## Determination of the strain along [110] under uniaxial stress required for a target transverse strain in B2AsN (P-4m2)

For B2AsN (P-4m2), the strain along [110] under uniaxial stress required to bring the transverse strain to 0.80 %, within 0.07 %, was established by a series of GFN1-xTB calculations with tblite 0.8.0. No runs are possible at settings other than -3, -1.5, +1.5 and +3 %.

The search was started at -1.5 %, where 0.38 % was found. The value obtained so far was too low. Since a crystal that is stretched in one direction usually shrinks across it, the search moved to -3 %, which gave 0.79 %. At -3 %, the value of 0.79 % agrees with the target of 0.80 %, so no further runs were needed beyond these two runs.